The mean nearest-neighbour distance of 14 crystals that contain indium is calculated one by one with PBE+D3(BJ) (VASP 6.6.1) until one reaches 2.5771 Å within 0.0300 Å. Known mean atomic mass for all candidates:

```
candidate      structure  mean atomic mass (u)
In2SbAs             P3m1                 106.6
Al5InAs3N3          P3m1                  43.0
YIn2Bi2As          P-6m2                 135.2
ZnIn2Ag2S5          P3m1                  67.1
Ga3In9Te2Se9S       P31m                  93.4
GaInSe2            P-3m1                  85.6
GaInO2              P3m1                  54.1
GaIn3TeSe3            Pm                  97.3
YInSe2S              R3m                  78.7
Ga3InSb4             R3m                 101.4
GaInS3               R3c                  56.1
In2NiBi2            I4mm                 141.3
InAg                C2/m                 111.3
InSbTe2S             R3m                 104.8
```

The choice of candidates relies on earlier results for crystals that contain indium, in which a higher mean atomic mass has mostly come with a larger mean nearest-neighbour distance. Start with ZnIn2Ag2S5: 2.4160 Å. To bring the result up, GaInSe2 is calculated next, with a higher mean atomic mass of 85.6 u. It gives 2.5717 Å. This crystal fits. No further candidates checked.